### Target density of states near the Fermi level of TiAlBi2O6 (R-3) and the corresponding biaxial strain in the (0001) plane

A density of states near the Fermi level of 0.35 states/eV per atom, within 0.01 states/eV per atom, was sought for TiAlBi2O6 (R-3) by varying the biaxial strain in the (0001) plane. All runs were performed with PBEsol in the unnamed code. No settings other than -1.2, 0, +1.2 and +2.4 % can be used in the calculations.

The calculation at 0 %, the first of the series, gave 0.32 states/eV per atom. As the value was too low and the direction of change was not yet known, a second run was made at +1.2 %. It gave 0.29 states/eV per atom. According to a straight line through the two latest results, the target lies at about -1.2 %. At -1.2 %, the nearest possible setting, 0.35 states/eV per atom was obtained. The target of 0.35 states/eV per atom was thus met within the tolerance, and no further runs were made.